Among 9 crystals of space group Fm-3m, one with a minimum direct gap of 2.05 eV within 0.04 eV is sought. Candidates are calculated one after the other with PBEsol using ABINIT. The formation energy of each candidate is known from earlier calculations and is listed in the following table.

| candidate | formation energy (eV/atom) |
|---|---|
| Ba2HfTiO6 | -3.3338 |
| Rb2SeBr6 | -1.0923 |
| Ba2TaGaO6 | -2.8348 |
| Ca2LiReO6 | -2.3480 |
| Ba2ZrTiO6 | -3.2967 |
| Ba2ScNbO6 | -3.2193 |
| HfTiGe2O6 | -2.1342 |
| K2SeBr6 | -1.0573 |
| Cs2SeBr6 | -1.1408 |

The choice of candidates draws on earlier results for crystals of space group Fm-3m, which indicate that a higher formation energy mostly goes together with a smaller minimum direct gap. The search begins with K2SeBr6, for which the calculation gives 1.90 eV. To raise the result, a candidate with a lower formation energy is selected, namely Cs2SeBr6 (-1.1408 eV/atom). It yields 2.04 eV. With this result, the crystal sought has been found, the target of 2.05 eV having been met after two runs.